The question considered here is which of 8 crystals of space group R-3m that contain arsenic has a lattice parameter a of 3.785 Å, within 0.030 Å. The lattice parameter a is calculated for one candidate at a time with PBE in Quantum ESPRESSO. As a guide, the table below gives the mean atomic mass, which is known for every candidate:

```
candidate,mean atomic mass (u)
BaAu4As2,153.6
MgSiAs2,50.6
Al2AsP,40.0
Cd2AsBr,94.9
Hf2InFe4As,96.3
Ca2AsF,43.5
ScAlAs2,55.4
KAsO2,36.5
```

The selection is guided by a trend found earlier for crystals of space group R-3m that contain arsenic: those with a higher mean atomic mass tend to have a larger lattice parameter a.

The search begins with BaAu4As2. Its lattice parameter a is calculated to be 4.615 Å. The value lies above the target. The search therefore turns to Cd2AsBr, whose mean atomic mass of 94.9 u is lower, and obtains 4.182 Å. A straight line through the last two results places the target at a mean atomic mass of about 41.1 u. Of the remaining candidates, Al2AsP comes nearest (40.0 u), and it gives 3.638 Å. The last two results, joined by a straight line, suggest a mean atomic mass of about 54.8 u. Among the candidates not yet calculated, ScAlAs2 (55.4 u) is closest. It gives 3.806 Å. Its value lies within the tolerance, and this crystal is accordingly the one that was sought. The search required four runs.